To find the share of Bi replaced by Sb at which YBi2BrO4 (P4/mmm) attains a lattice parameter a of 3.9021 Å, within 0.0050 Å, we performed a series of MACE-MPA-0+D3(BJ) calculations with MACE. Since runs are possible only at 0, 25, 50, 75 and 100 %, the answer is restricted to these values.

An initial calculation at 100 % yields 3.8110 Å. With the first run at the edge of the range giving too low a value, the search could continue in one direction only, and the run at 75 % then gave 3.8292 Å. Because the value moved towards the target but fell short, we went on to 50 %, where the calculation yields 3.8482 Å.

The last step moved the value in the right direction but not far enough, so we continued to 25 %, which gives 3.8735 Å. The direction of the last step was correct, but its size was insufficient. A run further along, at 0 %, gives 3.9016 Å. This value lies within the tolerance, so the search was complete after five runs.